This entry determines the pressure at which HfW3Mo2N6 (P-3m1) attains a volume per atom of 9.721 Å³, within a tolerance of 0.020 Å³. The calculations use PBEsol and were run in GPAW 26.7.0. Calculations can be performed only at the following settings: 0, 4, 8 and 16 GPa.

The initial run is made at 0 GPa. It gives 10.128 Å³. At this stage the result is too high. It is known that pressure lowers the volume per atom, and the search therefore moves to 8 GPa, where the value is 9.920 Å³. According to a straight line through the last two points, the target lies at about 15.7 GPa. Of the available settings, 16 GPa is nearest. It yields 9.733 Å³. The target is reached at 16 GPa, with 9.733 Å³. A total of three runs was needed.